Objective: find the biaxial strain in the (0001) plane at which the maximum zone-centre phonon frequency without LO shift of SnSe2 (CdI2 type) reaches 243 cm⁻¹ within 1 cm⁻¹. Each run is a PBE+D3(BJ) calculation in VASP 6.6.1. Runs are available only at the following settings: -1.5, -1, -0.5 and 0 %.

At 0 %, the calculated value is 240 cm⁻¹. The first run used a setting at one end of the available range and gave a value below the target. Only settings on one side remain. The next run uses -1 % and gives 246 cm⁻¹. A straight line through the two most recent results crosses the target at approximately -0.50 %. Calculated at -0.5 %: 243 cm⁻¹. This is within the tolerance, and the search ends.

Summary of all runs, in the order carried out:

| strain (%) | max. phonon at Γ, no LO shift (cm⁻¹) |
|---|---|
| 0 | 240 |
| -1 | 246 |
| -0.5 | 243 |